Among 13 crystals of two elements, one is sought whose density equals 7.1 g/cm³ to within 0.4 g/cm³. Calculations with optB86b-vdW in VASP 6.6.1 are made for a single candidate at a time. For each candidate, the mean atomic mass is available in advance, as follows.

| candidate | structure | mean atomic mass (u) |
|---|---|---|
| MgO | wurtzite | 20 |
| V3Ge | Pm-3n | 56 |
| Zn2Pb | P6_3/mmc | 113 |
| TaAg4 | I4/m | 122 |
| NbIr | P4/mmm | 143 |
| Zn2Ge3 | C2/m | 70 |
| AlCu | CsCl type | 45 |
| InAg2 | P6_3/mmc | 110 |
| GeS | R3m | 52 |
| Ag3Sb | P-3m1 | 111 |
| AlCo | CsCl type | 43 |
| NbTe4 | P4/mcc | 121 |
| BP | P-6m2 | 21 |

Previous results show a tendency, within crystals of two elements, for a higher mean atomic mass to go with a higher density. This informs the order in which candidates are examined.

1. AlCo is taken first, and its density is 6.3 g/cm³.
2. This is too low, so a crystal with a higher mean atomic mass comes next: V3Ge, whose mean atomic mass is 56 u. It gives 7.1 g/cm³.

That matches the target of 7.1 g/cm³ to within tolerance, so this crystal is the one sought, found after two runs.